This search looks for the strain along [001] under uniaxial stress that brings the volume per atom of ZrHfSe4 (I-4m2) to 25.935 Å³ (tolerance 0.070 Å³). Calculations use PBEsol in VASP 6.6.1. The available settings are limited to -3, -1.5, 0, +1.5 and +3 %, and the answer must be sought among these.

At 0 % the first run comes out at 25.288 Å³.
With the value too low and knowing that stretching a crystal usually gives it more volume, we step over to +3 %. That run gives 25.955 Å³.
That matches 25.935 Å³ within the tolerance. Search finished.